Search over 10 crystals of space group Cm for a density of 4.167 g/cm³, within 0.100 g/cm³. One PBEsol calculation per candidate, run in GPAW. Each candidate's mean atomic mass is known in advance, as follows:

```
candidate    mean atomic mass (u)
Bi3SbTe3Se3                   137
Hf2TiVO8                       49
Si3Ge                          39
Al2GaAs3                       58
AuHgPbP2                      133
AlIn4As2P3                     73
Pb4IBr7                       126
CdPb4SeS4                     115
Mn2Cd2Te3Se                   100
ZrHfPb2Se6                    116
```

Among crystals of space group Cm, a higher mean atomic mass has mostly gone with a higher density in earlier results. The search uses this to pick candidates.

First candidate: Pb4IBr7, density 5.694 g/cm³.

Too high, so a crystal with a lower mean atomic mass is next: Mn2Cd2Te3Se (mean atomic mass 100 u). It gives 5.417 g/cm³.

To bring the value down, Al2GaAs3 is chosen for its lower mean atomic mass (58 u). Result: 4.195 g/cm³.

That is within the tolerance around the target of 4.167 g/cm³, so this crystal is the answer. The search took three runs.